We look for the biaxial strain in the (110) plane at which AlN (rock salt) has a band gap of 4.815 eV, within 0.060 eV, using r2SCAN in GPAW 26.7.0. We can run the calculations at -4.5, -3, -1.5 and 0 %, and at no other settings.

The first run, at 0 %, gives 5.436 eV. An extreme setting was used first, and the result was too high. The remaining candidates all lie on one side of it. Next is -1.5 %, with a result of 5.254 eV. From the last two runs, a linear estimate places the target at about -5.1 %. At -4.5 %, the nearest available setting, we obtain 4.293 eV. A linear estimate from the last two runs puts the target near -2.9 %. We run at -3 %, the closest setting available, and get 4.805 eV. That is within the tolerance, which ends the search after four runs.